Candidates for a target band gap among crystals that contain indium

The search covers 10 crystals that contain indium. Target: a band gap of 0.40 eV, tolerance 0.06 eV. Each candidate is calculated separately with PBE in GPAW. Structures: relaxed in advance with PBEsol, not with the method used for these values. The candidates and their known mean atomic mass values are as follows.

\begin{tabular}{lrr}
\hline
candidate & structure & mean atomic mass (u) \\
\hline
AlInO3 & R-3c & 37.96 \\
Hf2In3Au3 & Amm2 & 161.54 \\
GaIn4Sb3P2 & Imm2 & 95.62 \\
AlInP2 & Cm & 50.94 \\
InSb & Cmcm & 118.29 \\
In4SbAsP2 & Cm & 89.74 \\
Sc2InN3 & P-3m1 & 41.13 \\
Li2Ga2InAs & P3m1 & 57.18 \\
Ga3InCd2O8 & R-3m & 48.34 \\
AlIn3As3P & Pm & 78.40 \\
\hline
\end{tabular}

The choice of candidate follows a trend seen in earlier results for crystals that contain indium. There, a higher mean atomic mass mostly comes with a smaller band gap.

InSb is calculated first. Its band gap is 0.00 eV. The result is below the target, so the next candidate has a lower mean atomic mass: In4SbAsP2, at 89.74 u. It gives 0.00 eV. Since the value falls short of the target, AlIn3As3P is chosen next for its lower mean atomic mass of 78.40 u. Result: 0.39 eV. This crystal meets the target of 0.40 eV within tolerance. The search ends after three runs.